Tuning the mean nearest-neighbour distance of LiCuPbN2 (P-4m2) by pressure

At which pressure does the mean nearest-neighbour distance of LiCuPbN2 (P-4m2) come to 2.10 Å, within 0.01 Å? The question is addressed by calculations with PBEsol, carried out in VASP 6.6.1. Because the runs were restricted to 0, 4, 8 and 12 GPa, intermediate settings are not considered here.

At 4 GPa, the initial calculation yields 2.16 Å. As the result is too high and pressure usually brings the atoms closer together, the search moves to 8 GPa. That run gives 2.13 Å.

A linear estimate based on the last two results gives about 12.0 GPa. At 12 GPa, the nearest available setting, the value is 2.11 Å. In total three runs were needed, as this result falls within the tolerance.